To identify which of 12 crystals of space group I4/mmm had a density of 16.47 g/cm³ within 0.40 g/cm³, the candidates were calculated individually with rSCAN in VASP 6.6.1. The mean atomic mass of each candidate was already known and is listed in the following table.

```json
[
  {"candidate": "YNi2Si2", "mean atomic mass (u)": 52.5},
  {"candidate": "Hf3Nb2O10", "mean atomic mass (u)": 58.8},
  {"candidate": "W2Mo", "mean atomic mass (u)": 154.5},
  {"candidate": "BaRh2As2", "mean atomic mass (u)": 98.6},
  {"candidate": "Pb5SeS4", "mean atomic mass (u)": 124.3},
  {"candidate": "Sc2TeO2", "mean atomic mass (u)": 49.9},
  {"candidate": "Cd5SeS4", "mean atomic mass (u)": 76.9},
  {"candidate": "TaAl3", "mean atomic mass (u)": 65.5},
  {"candidate": "LaNi2Si2", "mean atomic mass (u)": 62.5},
  {"candidate": "MnAu2", "mean atomic mass (u)": 149.6},
  {"candidate": "SrPd2As2", "mean atomic mass (u)": 90.1},
  {"candidate": "Sc2SeO2", "mean atomic mass (u)": 40.2}
]
```

The choice of candidates was guided by earlier results for crystals of space group I4/mmm, in which the density was mostly higher where the mean atomic mass was higher.

1. The first candidate was YNi2Si2, whose density came out as 5.91 g/cm³.
2. Being too low, the result led to the choice of W2Mo, a crystal with a higher mean atomic mass of 154.5 u, which yielded 16.37 g/cm³.

The value agreed with the target of 16.47 g/cm³, so this crystal was taken as the one sought.